Which of 12 crystals that contain strontium has a maximum zone-centre phonon frequency without LO shift of 229.2 cm⁻¹, within 30.0 cm⁻¹? We calculate the maximum zone-centre phonon frequency without LO shift for one candidate at a time, using PET-MAD-S 1.6 in UPET 0.3.1.

The table below gives the known mean atomic mass of every candidate.

| candidate | structure | mean atomic mass (u) |
|---|---|---|
| SrAl2Ga2 | Imm2 | 56.2 |
| Sr2NCl | R-3m | 56.2 |
| Na2SrSnS4 | I-42m | 47.6 |
| Sr2ZnH6 | I4/mmm | 27.4 |
| SrMg2Al | P4/mmm | 40.8 |
| Sr3WO6 | Fm-3m | 54.3 |
| SrMgSe2 | R-3m | 67.5 |
| Sr2ZnP2 | I4/mmm | 60.5 |
| SrCd2As2 | P-3m1 | 92.5 |
| BaSrF4 | P4/mmm | 50.2 |
| NaSrSb | P-62m | 77.5 |
| SrCaF4 | P4/nmm | 33.9 |

Earlier results for crystals that contain strontium show a trend. Those with a higher mean atomic mass mostly have a lower maximum zone-centre phonon frequency without LO shift. I used this to choose the next candidate. We start with SrCaF4. The result is 407.9 cm⁻¹. The value is too high, so the next crystal needs a higher mean atomic mass. We try SrMg2Al (40.8 u) and get 233.8 cm⁻¹. The value is close enough to 229.2 cm⁻¹. This crystal is the answer.